Task: find which of 12 films that contain zinc has an electron affinity of 3.635 eV, within 0.050 eV. Electron affinity is calculated one candidate at a time with PBE in GPAW.

The table lists the mean nearest-neighbour distance of every candidate, taken from earlier calculations.

| candidate | crystal structure | film | mean nearest-neighbour distance (Å) |
|---|---|---|---|
| ZnTe(11-20) | wurtzite | 6.5 Å | 2.613 |
| Zn2SeS(11-20) | – | 8 Å, S at the surface | 2.333 |
| ZnPbSeS(10-10) | P6_3mc | 10.2 Å | 2.518 |
| MgZn2CdO4(11-20) | P3m1 | 8.4 Å | 1.973 |
| ZnCdO2(11-20) | R3m | 5.1 Å | 1.965 |
| ZnSe2(110) | Pa-3 | 4.5 Å | 2.427 |
| MgZnTe2(100) | Pmn2_1 | 4.5 Å | 2.635 |
| ZnO(10-10) | wurtzite | 11.4 Å | 1.943 |
| ZnAs(010) | Pbca | 3.7 Å | 2.434 |
| ZnCdTe2(11-20) | P3m1 | 6.7 Å | 2.673 |
| MgZnO2(110) | P4/mmm | 4.3 Å | 2.127 |
| ZnS(110) | zinc blende | 11.6 Å | 2.312 |

Earlier results for films that contain zinc show that those with a larger mean nearest-neighbour distance mostly have a smaller electron affinity. This guides the choice of the next candidate. Starting with MgZnTe2(100), the calculated electron affinity is 2.983 eV. The result is below target. Next is ZnS(110), with a smaller mean nearest-neighbour distance of 2.312 Å, giving 3.790 eV. Estimating linearly, the target corresponds to a mean nearest-neighbour distance of about 2.374 Å. Zn2SeS(11-20), at 2.333 Å, is run next and gives 3.891 eV. For Zn2SeS(11-20), the result departs from the target despite its mean nearest-neighbour distance. The search goes on. To bring the value down, ZnAs(010) (mean nearest-neighbour distance 2.434 Å, so larger) is tried: 3.607 eV. This is close enough to 3.635 eV. The crystal sought has been found after four runs.